Target: Debye temperature of 306.17 K, tolerance 20.00 K. Candidates: 10 crystals of three elements. Method: SevenNet-0. Program: SevenNet 0.13.0. Calculations are made one candidate at a time. For guidance, the previously known mean atomic mass of each candidate is listed.

```
candidate          mean atomic mass (u)
Lu5Sc3Te (P-62m)                  126.4
WSiC2 (P-4m2)                      59.0
AlC2N (P222_1)                     16.3
Mn3CdGe2 (P6/mmm)                  70.4
ZnGeAs2 (R3m)                      72.0
Hf2Nb3N5 (I4/mmm)                  70.6
Cu2AgRu (P3m1)                     84.0
NaFeSn (P6_3/mmc)                  65.8
AlGaO3 (R3m)                       28.9
Mg2Ni2Sn (P4/mbm)                  56.9
```

The choice is guided by earlier results for crystals of three elements: in these, the Debye temperature is mostly lower where the mean atomic mass is higher.

1. Candidate 1: AlGaO3. Calculated Debye temperature: 641.52 K.
2. Above target. Selecting a higher mean atomic mass: Mn3CdGe2, mean atomic mass 70.4 u, result 313.00 K.

This crystal meets the criterion, which concludes the search.